Screening of point defects in crystals that contain boron for a target change in volume per atom

The aim was to identify, among 13 point defects in crystals that contain boron, a crystal whose change in volume per atom equals −1.2 % to within 0.2 %. Calculations at the PBEsol level were run with the unnamed code for one candidate at a time. Values of distance to the site's neighbours from earlier calculations are collected below for all candidates.

```
candidate,crystal structure,defect,mean distance to neighbours (Å)
AlB2,P6/mmm,"Sn-doped, cell of 24 atoms",2.525
BaB6,Pm-3m,"Sr-doped, cell of 56 atoms",3.107
Ga5InBAs7,R3m,"Cd-doped, cell of 56 atoms",2.561
TiB2,P6/mmm,4.17% Nb,2.386
YB6,Pm-3m,"Sc-doped, cell of 28 atoms",3.051
MoB2,R-3m,"V-doped, cell of 24 atoms",2.293
FeCo3B4,Pm,"Ga-doped, cell of 32 atoms",2.243
Mo3B2,P4/mbm,"Cr-doped, cell of 30 atoms",2.570
ScB2,P6/mmm,"P-doped, cell of 24 atoms",1.935
RuB2,Pmmn,"P-doped, cell of 24 atoms",2.034
B,R-3m,"Ge-doped, cell of 48 atoms",2.011
UReB4,Cmmm,"Nb-doped, cell of 24 atoms",2.739
TaB2,P6/mmm,"Hf-doped, cell of 24 atoms",2.439
```

Among point defects in crystals that contain boron, a larger distance to the site's neighbours has mostly been found together with a smaller change in volume per atom in earlier results. The choice of the next candidate is guided by this. Ge-doped B was calculated first, yielding a change in volume per atom of 3.1 %. A result above the target was obtained, so Nb-doped UReB4 was selected, having a larger distance to the site's neighbours of 2.739 Å. The calculation gave −2.1 %. Drawing a straight line through the previous two results pointed to a distance to the site's neighbours of about 2.613 Å. Among those left, Cr-doped Mo3B2 (2.570 Å) was closest. Its result was −1.2 %. The search was concluded with Cr-doped Mo3B2, whose value of −1.2 % meets the target of −1.2 %. Altogether, three runs were needed.